### Searching crystals of two elements for a wanted Debye temperature

This entry follows a search through 11 crystals of two elements for a Debye temperature of 241.08 K, within 10.00 K. Each candidate is calculated in turn with vdW-DF-C09, using SIESTA.

The table below gives the known mean atomic mass of each candidate.

```
candidate     structure  mean atomic mass (u)
GaP            wurtzite                 50.35
WO3              P4/nmm                 57.96
Li2Se      antifluorite                 30.95
LaZn          CsCl type                102.14
CuO           rock salt                 39.77
SiGe        zinc blende                 50.36
InP            wurtzite                 72.90
AlP            wurtzite                 28.98
VRh3         Cu3Au type                 89.92
LaAg          CsCl type                123.39
CdSb2            Pna2_1                118.64
```

Since earlier results for crystals of two elements show a higher mean atomic mass mostly going with a lower Debye temperature, the search follows that pattern when choosing candidates.

1. First up is GaP. Its Debye temperature comes out at 419.32 K.
2. That is too high, so next comes a crystal with a higher mean atomic mass: VRh3, at 89.92 u. It gives 547.09 K.
3. VRh3 didn't behave as the rule of thumb suggests, and the result drifted from the target. Other factors besides the mean atomic mass matter here, and we keep going. Since that is too high, we pick CdSb2, whose mean atomic mass is higher at 118.64 u. Its result is 164.52 K.
4. That is too low, so next comes a crystal with a lower mean atomic mass: LaZn, at 102.14 u. It gives 236.54 K.

That fits, so the search stops with this crystal.